**Finding a crystal with a set volume per atom among crystals that contain gallium**

Which of these 10 crystals that contain gallium has a volume per atom of 18.7 Å³, to within 0.5 Å³? We work through them one at a time with SevenNet-0 in SevenNet 0.13.0.

For every candidate we already know the mean atomic mass. It is listed below.

| candidate | mean atomic mass (u) |
|---|---|
| Zn2AlGa3O8 (R-3m) | 35.4 |
| Zn2GaNO2 (Cmc2_1) | 41.1 |
| GaFe6Sn (P4/mmm) | 65.4 |
| BaGa5 (P6/mmm) | 81.0 |
| Ga3CoCu (P3m1) | 66.3 |
| Ga2InAs3 (P3m1) | 79.8 |
| Al5Ga3N8 (Pm) | 28.5 |
| GaAuO2 (P3m1) | 74.7 |
| GaAg2BC2 (P-6m2) | 53.4 |
| GaIn5As2N4 (P31m) | 70.8 |

For crystals that contain gallium, earlier results show a volume per atom that is mostly larger where the mean atomic mass is higher. We let this guide which candidate to try.

First up is Al5Ga3N8, with a result of 11.0 Å³. That is too low, so next we take a crystal with a higher mean atomic mass: GaAg2BC2, whose mean atomic mass is 53.4 u. It gives 11.9 Å³. Below target, so we go to Ga2InAs3, whose mean atomic mass is higher at 79.8 u. Result: 25.7 Å³. A linear estimate from the last two results points to a mean atomic mass of about 66.4 u. The closest remaining candidate is Ga3CoCu, at 66.3 u. It gives 14.5 Å³. From the two latest results, a straight line gives a mean atomic mass of roughly 71.4 u. Among those left, GaIn5As2N4 is nearest with 70.8 u, and its result is 19.0 Å³. That is close enough to 18.7 Å³, and this crystal is the one we were after.